I want to find, among 12 crystals of space group Cm, one with a minimum direct gap of 0.7 eV within 0.1 eV. Each candidate is calculated separately with r2SCAN+D3(BJ) in VASP. I start from the mean nearest-neighbour distances found in earlier calculations, listed here for each candidate.

```
candidate    mean nearest-neighbour distance (Å)
BiSb5Te7Se2                                 2.96
Hf3Te2Se3S                                  2.66
Ga6Te2Se3S                                  2.45
W3MoTeS7                                    2.42
W3SeS5                                      2.42
Sc2Te2S                                     2.71
W4Se5O3                                     2.24
ZrSn2Se3S3                                  2.60
Mo4Se5S3                                    2.45
Al8Se5S3                                    2.36
WMo3S8                                      2.40
W2MoSeS5                                    2.41
```

I choose using a trend from earlier results for crystals of space group Cm: where the mean nearest-neighbour distance is larger, the minimum direct gap is mostly smaller.

For ZrSn2Se3S3, my first candidate, I obtain 1.0 eV.

The value is too high, so the next candidate is Sc2Te2S, with a larger mean nearest-neighbour distance of 2.71 Å. It yields 0.4 eV.

A linear estimate from the last two results gives a mean nearest-neighbour distance of about 2.66 Å. The closest remaining candidate is Hf3Te2Se3S (2.66 Å), which yields 0.5 eV.

I made three runs in total. Taken together with the guiding rule, they narrow the mean nearest-neighbour distance of the wanted crystal to the range between 2.60 Å and 2.66 Å. Among the candidates still untried, none has a mean nearest-neighbour distance there, so I end the search without a result. The closest value was 0.5 eV, for Hf3Te2Se3S.